Calculations with HSE06 in the unnamed plane-wave code are run on one candidate at a time to find which of 9 crystals of space group R3m that contain sulfur has a minimum direct gap of 3.467 eV, within 0.080 eV. The calculations start from crystal structures that had previously been relaxed with PBEsol.

The following table lists the candidates together with their mean atomic masses, which were available beforehand.

| candidate | mean atomic mass (u) |
|---|---|
| Cd5TeSeS3 | 86.48 |
| Zn5Hg2Te6S | 108.98 |
| ZnHgSeS | 94.25 |
| ZnCd3SeS3 | 72.22 |
| Mg2Zn5Te6S | 83.80 |
| ZnS | 48.72 |
| CdPbSeS | 107.66 |
| Zn5Se2S3 | 58.10 |
| Zn5Te2Se2S | 77.21 |

For crystals of space group R3m that contain sulfur, earlier results show that the mean atomic mass and the minimum direct gap mostly move in opposite directions, with a higher mean atomic mass usually meaning a smaller minimum direct gap. This pattern guided which candidates were tried. The search starts with ZnCd3SeS3, whose minimum direct gap comes out at 2.171 eV. To bring the value up, the search turns to ZnS, which has a lower mean atomic mass of 48.72 u. Its result is 3.493 eV. This crystal is therefore the one the search was looking for, found after two runs.